## Target volume per atom for BiSb3Te6 (Cm): search over biaxial strain in the (001) plane

The aim is to find the biaxial strain in the (001) plane at which BiSb3Te6 (Cm) has a volume per atom of 31.517 Å³, to within 0.040 Å³. Calculations use PBE+D3(BJ) in VASP 6.6.1. Runs are possible only at -2, -1, 0, +1 and +2 %, so the answer is limited to these settings.

We start at 0 % and obtain 31.305 Å³. The current result is too low, and stretching a crystal usually gives it more volume. The search accordingly continues with +2 % and obtains 31.715 Å³.

From the last two runs, a linear estimate gives +1.0 %. At +1 %, the closest available setting, the result is 31.511 Å³. The result is close enough to 31.517 Å³, and no further runs are needed.